Target: a mean nearest-neighbour distance of 2.476 Å (within 0.001 Å) for SiSn (R-3m). The biaxial strain in the (11-20) plane is varied and each setting is calculated with GFN1-xTB in tblite 0.8.0. The answer is limited to the computed settings, which are -1, 0, +1 and +2 %.

At 0 %, the starting point, the result is 2.472 Å.

The current result is too low, and stretching a crystal usually moves its atoms apart. The search therefore moves to +1 %. This gives 2.478 Å.

Between the neighbouring settings 0 % and +1 %, the result crosses the target of 2.476 Å, but both values miss the tolerance. Closest is +1 %, giving 2.478 Å. A straight line through the two results meets the target at roughly +0.7 %.